### Adjustment of strain along [11-20] under uniaxial stress to reach a set mean nearest-neighbour distance for Li2TaNbO6 (R-3)

The aim was to find the strain along [11-20] under uniaxial stress at which the mean nearest-neighbour distance of Li2TaNbO6 (R-3) reached 2.0087 Å, within 0.0005 Å. This was determined by calculations with MACE-MPA-0 in MACE 0.3.16. The runs were restricted to the following settings: -1, 0, +1 and +2 %.

The search began at 0 %, where the calculation gave 2.0050 Å. +2 % was tried next and gave 2.0088 Å. It had been chosen because the value was too low and because stretching a crystal usually moves its atoms apart. The target of 2.0087 Å was thereby met within the tolerance, and the search ended after two runs. An interpolation between the runs gave about +1.95 % as the setting for exactly 2.0087 Å.